To answer at which pressure the lattice parameter c of AlB7P8 (Imm2) reaches 5.7521 Å within 0.0008 Å, runs with PBE+D3(BJ) in VASP are carried out. Only the settings 0, 0.5, 1 and 1.5 GPa were available for the runs.

With 0.5 GPa as the first setting, the result is 5.7572 Å. It is known that pressure usually shortens the lattice parameters. With the present value too high, the next run therefore uses 1 GPa, which yields 5.7521 Å. With this value inside the tolerance, the search is complete after two runs.